The goal is the biaxial strain in the (0001) plane at which LiF (wurtzite) has an in-plane stress of -1.2 GPa, to within 0.2 GPa. Each run uses PBEsol in VASP 6.6.1. The available settings are -2, -1, +1 and +2 %. No others can be computed.

The first run, at -1 %, gives -0.8 GPa.

The value so far is too high. Since more stretching needs more tensile stress, the next setting is -2 %. It gives -1.7 GPa.

Between -2 % and -1 % there is no further setting to try. Their results enclose -1.2 GPa but lie outside the tolerance. -1 % comes closest, with -0.8 GPa. Interpolating gives roughly -1.4 %.